## Finding a crystal with a given density of states near the Fermi level among crystals of space group R3m that contain nitrogen

Goal: a density of states near the Fermi level of 0.34 states/eV per atom (tolerance 0.01 states/eV per atom) among 9 crystals of space group R3m that contain nitrogen. Method: PBEsol in VASP, one candidate per run.

From earlier calculations I already have the volume per atom for every candidate, as shown in the following table.

```json
[
  {"candidate": "HfTi4C2N3", "volume per atom (Å³)": 10.01},
  {"candidate": "ZrHf2Ti2N5", "volume per atom (Å³)": 10.64},
  {"candidate": "In5Sb4N", "volume per atom (Å³)": 30.59},
  {"candidate": "HfSnNO", "volume per atom (Å³)": 15.65},
  {"candidate": "Ga4InSbN4", "volume per atom (Å³)": 15.02},
  {"candidate": "Al3B2As2N3", "volume per atom (Å³)": 12.26},
  {"candidate": "TiNb3C2N2", "volume per atom (Å³)": 10.52},
  {"candidate": "Zr2Hf2C3N", "volume per atom (Å³)": 12.28},
  {"candidate": "Ti4MoC2N3", "volume per atom (Å³)": 9.62}
]
```

Earlier results for crystals of space group R3m that contain nitrogen link the two properties: a larger volume per atom mostly means a lower density of states near the Fermi level. I pick the candidate accordingly.

I began with HfSnNO, whose density of states near the Fermi level I calculated as 0.12 states/eV per atom.

Since the value falls short of the target, I took Ti4MoC2N3, whose volume per atom is smaller at 9.62 Å³. The result was 0.42 states/eV per atom.

A straight line through the last two results puts the target at a volume per atom of about 11.23 Å³. Of the remaining candidates, ZrHf2Ti2N5 comes nearest (10.64 Å³), and it gave 0.34 states/eV per atom.

This crystal is the one I was looking for.